Biaxial strain in the (110) plane as a means of setting the strain normal to the plane of Zn2SeS (P-4m2)

The following runs, performed with PET-OMat-S in UPET 0.3.1, seek the biaxial strain in the (110) plane that brings the strain normal to the plane of Zn2SeS (P-4m2) to -0.852 %, with a tolerance of 0.200 %. Calculations are available only at the following settings: -1.5, -0.75, +0.75 and +1.5 %.

At -1.5 %, the initial calculation yields 1.644 %. So far the result is too high. It is known that a crystal that is stretched in a plane usually gets thinner across it. The search therefore moves to -0.75 %, which yields 0.825 %. A linear estimate based on the last two results places the target near +0.79 %. The closest setting that can be used is +0.75 %, and it yields -0.842 %. The result is within the tolerance, so no further run is needed. In total, three runs were made.

A complete list of the runs, arranged in the order in which they were made, is given in the table below.

| strain (%) | normal strain (%) |
|---|---|
| -1.5 | 1.644 |
| -0.75 | 0.825 |
| 0.75 | -0.842 |